The formation energy of crystals that contain gallium and the search for a target value

Which of 11 crystals that contain gallium has a formation energy of −0.49 eV/atom, within 0.09 eV/atom? To answer this, we run PBE calculations in CP2K 2026.2, one candidate at a time.

Earlier calculations supply the volume per atom for all candidates, and I list them here.

<table>
<tr><th>candidate</th><th>structure</th><th>volume per atom (Å³)</th></tr>
<tr><td>ScGaO3</td><td>R3m</td><td>12.0</td></tr>
<tr><td>AlGa7P8</td><td>P3m1</td><td>21.0</td></tr>
<tr><td>AlGa</td><td>CsCl type</td><td>18.0</td></tr>
<tr><td>GaP</td><td>zinc blende</td><td>21.0</td></tr>
<tr><td>NbGaPb2O6</td><td>Amm2</td><td>13.4</td></tr>
<tr><td>Ga4Sb3P</td><td>P-43m</td><td>27.9</td></tr>
<tr><td>Sc2GaInO6</td><td>R3</td><td>11.9</td></tr>
<tr><td>NbGa3</td><td>I4/mmm</td><td>16.3</td></tr>
<tr><td>Al5GaP6</td><td>P31m</td><td>20.9</td></tr>
<tr><td>Al2GaIn2SbAs4</td><td>Cm</td><td>27.4</td></tr>
<tr><td>AlGa4Sb5</td><td>I-4m2</td><td>30.3</td></tr>
</table>

Earlier results for crystals that contain gallium show that those with a larger volume per atom mostly have a higher formation energy. I use this to guide the choice.

Our first calculation treats Sc2GaInO6 and gives a formation energy of −2.54 eV/atom. This is below the target, so we pick a crystal with a larger volume per atom next: Al2GaIn2SbAs4, with a volume per atom of 27.4 Å³. It gives −0.31 eV/atom. Because the result is too high, we move to a smaller volume per atom and choose AlGa7P8 (21.0 Å³). Its result is −0.48 eV/atom. The result falls within the tolerance, so this is the crystal the search is after.